At what share of Te replaced by As does the lattice parameter a of ZnCdHg2Te4 (Pmm2) come to 4.52 Å, give or take 0.01 Å? This search answers the question with MACE-MPA-0 calculations run in MACE. Runs are available at 0, 6.25, 12.5 and 25 % and at no other settings.

Starting at 0 %, we get a result of 4.61 Å. With the first run at a limit of the range and its value too high, the remaining choices all lie on one side. The run at 6.25 % yields 4.58 Å. The last step went the right way but not far enough, so the next run is at 12.5 %, further on. It gives 4.56 Å. Fitting a straight line through the last two runs, we expect the target near 25.0 %. The closest setting available is 25 %, and there the result is 4.52 Å. This is within the tolerance, so the search is complete.